## A search among crystals that contain sulfur for a crystal with a given effective electron mass

Among 11 crystals that contain sulfur, we seek one whose effective electron mass equals 0.53 mₑ within 0.02 mₑ. The effective electron mass is computed with LDA in Quantum ESPRESSO, for a single candidate per run.

Earlier calculations already give the minimum direct gap for every candidate. These values are collected in the following table.

\begin{tabular}{lrr}
\hline
candidate & structure & minimum direct gap (eV) \\
\hline
YAuS2O8 & Amm2 & 2.7 \\
CsLaS2 & R-3m & 2.3 \\
KLaS2 & R-3m & 2.6 \\
RbLaS2 & R-3m & 2.6 \\
NaTaSO2 & P4/mmm & 1.3 \\
GaInS2 & P-6m2 & 1.0 \\
BeHgS2 & R3m & 0.8 \\
WMoSe2S2 & P-6m2 & 0.8 \\
Zn2CdS3 & P3m1 & 1.4 \\
LiYS2O8 & Amm2 & 5.2 \\
CdZnS2 & P-4m2 & 1.3 \\
\hline
\end{tabular}

For crystals that contain sulfur, earlier results indicate that the effective electron mass is mostly larger when the minimum direct gap is larger. The next candidate is chosen with this in mind.

We begin with CdZnS2. Result: 0.14 mₑ. The result is below the target. We therefore choose a candidate with a larger minimum direct gap, namely YAuS2O8 (2.7 eV), and obtain 0.53 mₑ. The search is complete: this is the crystal we were after, found after two runs.